Target for this search: an isotopically pure lattice thermal conductivity at 300 K of 12.4 W/(m K), within 1.0 W/(m K), among 12 crystals of space group P3m1. The candidates are calculated one by one with PBEsol in the unnamed code. For each candidate, the Debye temperature is available from earlier work and is summarised here.

| candidate | elastic Debye temperature (K) |
|---|---|
| In6SbAs4P | 229.55 |
| In2AsP | 258.29 |
| AlGa2InSb4 | 231.48 |
| Ga6SbP5 | 365.09 |
| Al6SbP5 | 450.97 |
| Mg2Zn2TeS3 | 275.19 |
| In6SbP5 | 260.86 |
| Cd2HgS3 | 197.20 |
| GaB2SbAs2 | 442.48 |
| Al6As5P | 393.22 |
| Ga2InSbAs2 | 258.83 |
| Ga4B2Sb3As3 | 285.28 |

Earlier results for crystals of space group P3m1 show that those with a higher Debye temperature mostly have a higher isotopically pure lattice thermal conductivity at 300 K. This trend guides the choice of candidates here.

Starting with Al6SbP5, the result was 24.6 W/(m K). Too high. Following the rule of thumb, Al6As5P was chosen next for its lower Debye temperature of 393.22 K, and it gave 40.9 W/(m K). The rule of thumb did not hold for Al6As5P, whose result lies further from the target. The Debye temperature alone is not decisive, so the search proceeds. As the value is too high, the search moved to a lower Debye temperature, choosing AlGa2InSb4 (231.48 K). The calculation gave 11.7 W/(m K). The result matches the target of 12.4 W/(m K), so this is the crystal that was looked for. The search took three runs.